The goal is a density of 9.57 g/cm³, within 0.02 g/cm³, for W2Te3Se (P3m1), and the setting we vary is the biaxial strain in the (0001) plane. All runs use rev-vdW-DF2 in Quantum ESPRESSO. Runs are only possible at the following settings: -2.4, -1.6, -0.8 and 0 %.

At 0 %, the first calculation yields 9.44 g/cm³.

Our current value is too low. Physics points the way here: stretching a crystal usually lowers its density. Following that, we moved to −1.6 % and obtained 9.68 g/cm³.

Drawing a straight line through the last two results puts the target near −0.87 %, so we run at −0.8 %, the closest setting available, and get 9.56 g/cm³.

This lies within the tolerance of the target, so the search ends here, after three runs.